## Searching crystals of three elements for a given minimum direct gap

Among 13 crystals of three elements we look for a crystal whose minimum direct gap is 2.7 eV to within 0.1 eV. Each candidate is calculated separately with rev-vdW-DF2, using VASP 6.6.1. Earlier calculations give the following values of volume per atom for the candidates.

```
candidate	structure	volume per atom (Å³)
AlBN2	P-62m	11.12
Pb2TeSe	P2_1/m	31.86
GeSnSe2	Pmn2_1	25.43
MoTeSe	P-3m1	22.87
Sn3SO6	P2_1/m	15.50
Mo2Te3S	Pmc2_1	23.73
AlB2N3	P-6m2	10.67
Al2In3P5	I-4m2	23.73
Ga2PCl	R3m	25.46
GaInSe2	P-3m1	27.45
ZnGeO2	Cm	13.34
Sb2TeSe2	R3m	28.88
SnPS3	R-3	24.01
```

For crystals of three elements, earlier results suggest that a larger volume per atom usually comes with a smaller minimum direct gap, so the choice follows that trend.

The search begins with Pb2TeSe, and the result is 0.6 eV.

This is too low, so a crystal with a smaller volume per atom is taken next: Sn3SO6, with 15.50 Å³. It gives 2.4 eV.

A linear estimate places the target near a volume per atom of 12.77 Å³. The next candidate is ZnGeO2 (13.34 Å³), the closest of those remaining, with a result of 2.3 eV.

The rule of thumb fails for ZnGeO2, whose result moved away from the target. The volume per atom is a guide, not a complete description, and further candidates are needed. Since the value falls short of the target, we turn to a crystal with a smaller volume per atom, AlB2N3 (10.67 Å³). Its result is 2.8 eV.

Its result lies within the tolerance, so this is the crystal that was looked for.